The question is which of 11 crystals of space group C222 that contain silicon has a density of states near the Fermi level of 0.21 states/eV per atom, within 0.01 states/eV per atom. The density of states near the Fermi level is calculated with PBE in CP2K, one candidate at a time. The mean nearest-neighbour distance of each candidate is known from earlier calculations and is listed in the following table.

```
candidate  mean nearest-neighbour distance (Å)
Nb2CrSi6                                  2.52
Ta2MoSi6                                  2.56
Ta2WSi6                                   2.56
HfTa2Si6                                  2.60
TiTa2Si6                                  2.57
TiNb2Si6                                  2.58
Ta2VSi6                                   2.53
Hf2TiSi6                                  2.62
TiMo2Si6                                  2.53
Ti2CrSi6                                  2.50
Ta2CrSi6                                  2.52
```

The choice was guided by earlier results for crystals of space group C222 that contain silicon, in which a larger mean nearest-neighbour distance usually accompanied a lower density of states near the Fermi level. For TiNb2Si6, the first crystal calculated, the density of states near the Fermi level is 0.26 states/eV per atom. As the value is above the target, HfTa2Si6 is chosen next for its larger mean nearest-neighbour distance of 2.60 Å, and it gives 0.21 states/eV per atom. Its result meets the target of 0.21 states/eV per atom within the tolerance, which identifies it as the crystal sought.